Volume per atom of AlInBN3 (P2_1) as a function of strain along [010] under uniaxial stress

The question is what strain along [010] under uniaxial stress brings the volume per atom of AlInBN3 (P2_1) to 9.791 Å³, give or take 0.009 Å³. It is settled by PBEsol calculations in VASP. Runs are possible only at -3.6, -2.4, -1.2 and 0 %.

A first run is made at 0 %. It gives 9.911 Å³. The value so far is too high. Since stretching a crystal usually gives it more volume, the next setting is −2.4 %, on the side this points to. It gives 9.792 Å³. This lies close enough to the target of 9.791 Å³, and the search stops after two runs.